The search covers 9 crystals that contain tellurium, looking for a minimum direct gap of 1.86 eV within 0.10 eV, and each candidate is calculated individually with PBE in FLEUR. These calculations start from structures that had already been relaxed with r2SCAN. The mean atomic mass is already known for every candidate and is listed below.

| candidate | mean atomic mass (u) |
|---|---|
| MgTe (NiAs type) | 76 |
| K2Te (antifluorite) | 69 |
| HfTeS (R3m) | 113 |
| ZrTeO (half-Heusler) | 78 |
| Zn2TeSe (R3m) | 84 |
| Mg6WTeO12 (R-3) | 32 |
| MgZn3Te4 (Amm2) | 91 |
| Mg6TeSeO12 (R-3) | 27 |
| Pb6Te2SeS3 (C2/m) | 139 |

Among crystals that contain tellurium, earlier results indicate that a higher mean atomic mass usually goes with a smaller minimum direct gap. That trend is used to guide the search.

For the first candidate, MgZn3Te4, the calculated minimum direct gap is 1.26 eV.

The value falls short, so the next choice is K2Te, whose mean atomic mass of 69 u is lower. Its result is 2.23 eV.

That is too high, so the next candidate should have a mean atomic mass that is higher: ZrTeO, with 78 u. It gives 0.92 eV.

A straight line through the last two results puts the target at a mean atomic mass of about 72 u. Of the remaining candidates, MgTe comes closest at 76 u, and it gives 1.89 eV.

This crystal fits the requirement, so no further candidates need to be checked.